Choice of pressure for a target lattice parameter a of YNiBi (half-Heusler)

The lattice parameter a of YNiBi (half-Heusler) should reach 6.276 Å, within 0.007 Å. The pressure needed for this is found by LDA calculations in CP2K. The available settings are limited to 0, 2, 4 and 8 GPa.

Starting at 0 GPa, the result is 6.316 Å.

The current value is too high, and pressure usually shortens the lattice parameters. The search therefore moves to 2 GPa, which yields 6.277 Å.

This is within tolerance of the target, 6.276 Å, and the search ends after two runs.